The pressure is sought at which SnTe (rock salt) has a volume per atom of 32.5 Å³, to within 0.1 Å³. The volume per atom is calculated with PET-OMat-S using UPET 0.3.1. Runs can be performed at 0, 0.5, 1, 1.5 and 2 GPa, and at no other setting.

Run 1 is made at 1.5 GPa and gives 31.7 Å³.
It is known that pressure lowers the volume per atom. As the value was too low, the search moved to 0.5 GPa, and the result was 32.5 Å³.
With 32.5 Å³ at 0.5 GPa, the target of 32.5 Å³ is met. In total, two runs were made.